Calculations with PBE in GPAW 26.7.0 are used to find the pressure at which the minimum direct gap of NaBiO2 (P4mm) equals 1.26 eV to within 0.03 eV. Only 0, 2.5, 5 and 7.5 GPa are available as settings for the runs.

Starting at 0 GPa, the result is 1.56 eV.
Setting 2.5 GPa was chosen next. The first run, at the end of the available range, had given a value above the target, which leaves only settings on one side. The run with 2.5 GPa gives 1.27 eV.
That meets the target of 1.26 eV within the set tolerance, so no further runs are needed.